For InSe (single layer), the biaxial strain in its plane is varied until the band gap comes to 1.80 eV within 0.03 eV. Method: PBE, program: GPAW. The available settings are limited to -2, -1, 0, +1 and +2 %.

At 0 %, 1.45 eV is obtained. This is too low. The direction is not known from one run, so a second run is made at −1 %. It gives 1.62 eV. A straight line through the last two runs reaches the target at about −2.1 %. The nearest available setting, −2 %, gives 1.79 eV. The value is within the tolerance, and the search was stopped here, after three runs.

The table below lists each run described above, in the sequence in which it was made.

| strain (%) | band gap (eV) |
|---|---|
| 0 | 1.45 |
| −1 | 1.62 |
| −2 | 1.79 |